Finding the share of N replaced by C that gives TaVN2 (Pmm2) a chosen lattice parameter b

Our target is a lattice parameter b of 2.9224 Å for TaVN2 (Pmm2), within 0.0050 Å. We vary the share of N replaced by C and calculate each setting with PBE in VASP 6.6.1. We restrict the search to 0, 25, 50, 75 and 100 %, since these are the only settings at which a run is possible.

We start with 25 % and obtain 2.8995 Å.

The result is below the target. To find the direction, we run at 50 % as well, and obtain 2.9203 Å.

This result meets the target within the tolerance, and the search ends.